# Adjusting the lattice parameter a of Cd3Hg2Te5 (R3m) by pressure

For Cd3Hg2Te5 (R3m), the task is to locate the pressure that gives a lattice parameter a of 4.666 Å, with a tolerance of 0.003 Å. The runs are done with PBE in CP2K 2026.2. The calculations can only be run at the following settings: 0, 0.5, 1 and 1.5 GPa.

A first calculation at 0 GPa yields 4.707 Å. As pressure usually shortens the lattice parameters, and the present value is too high, the search moves towards 1 GPa. With this setting we obtain 4.667 Å. Since this lies within the tolerance, no further runs are needed. In total the search took two runs.